## Selecting from crystals of space group Cm by minimum optical phonon frequency

Among 16 crystals of space group Cm, one with a minimum optical phonon frequency of 108.2 cm⁻¹, within 5.0 cm⁻¹, is sought. The minimum optical phonon frequency is obtained with MACE-MPA-0 in MACE, one candidate per run.

Earlier calculations give the bulk modulus for every candidate, as shown in the following table.

```
candidate     bulk modulus (GPa)
Al2GaInS6                     65
Y2TiSiO7                     113
TaW2Si5Ge                    244
BeCu3O4                      140
Zr2Ti2SeS7                    44
AlGa2InSe6                    45
Sc3Ga2InN6                   195
Al4PN3                       147
Cd2Hg3Te3Se2                  36
InAgHg2Se4                    39
MgZn2CdS4                     61
MgGeO3                       108
Ga3SbPN                       59
CdCu2SiSeS3                   65
Al3Ga3PN5                    135
B3AsP2                       161
```

In earlier results for crystals of space group Cm, the bulk modulus and the minimum optical phonon frequency mostly rise together: a higher bulk modulus comes with a higher minimum optical phonon frequency. This is used to select candidates.

Starting with Al4PN3, the result is 153.7 cm⁻¹.

Above target. Next is Al2GaInS6, chosen for its lower bulk modulus (65 GPa), with the result 54.0 cm⁻¹.

Joining the two most recent results by a straight line indicates a bulk modulus of about 110 GPa. Among those left, MgGeO3 (108 GPa) lies nearest and gives 102.4 cm⁻¹.

Fitting a straight line to the last two points gives a target bulk modulus near 113 GPa. Y2TiSiO7, with 113 GPa, is the nearest candidate left and gives 107.8 cm⁻¹.

The result matches the target of 108.2 cm⁻¹ within the tolerance, so this crystal is the one sought.